**Searching crystals of space group P3m1 for a target maximum zone-centre phonon frequency without LO shift**

The aim is to find, among 8 crystals of space group P3m1, one with a maximum zone-centre phonon frequency without LO shift of 314.0 cm⁻¹ (tolerance 6.0 cm⁻¹). Each candidate is calculated in turn with PET-OMat-S in UPET. Known values of the mean atomic mass for the candidates:

| candidate | mean atomic mass (u) |
|---|---|
| Zn2CdHgS4 | 71.50 |
| NiPtSi | 93.95 |
| TiCoNiSi6 | 37.11 |
| Al6Sb3As2P | 59.00 |
| Ce2AsN | 92.29 |
| YAlBN3 | 28.12 |
| In2SbP | 95.59 |
| CuAgRu | 90.83 |

Earlier results for crystals of space group P3m1 show that those with a higher mean atomic mass mostly have a lower maximum zone-centre phonon frequency without LO shift, which guides the choice.

The search begins with Al6Sb3As2P, at 417.5 cm⁻¹. Too high. Next is Zn2CdHgS4, with the higher mean atomic mass of 71.50 u, giving 314.6 cm⁻¹. That is within tolerance. This crystal is the one looked for, and the search ends.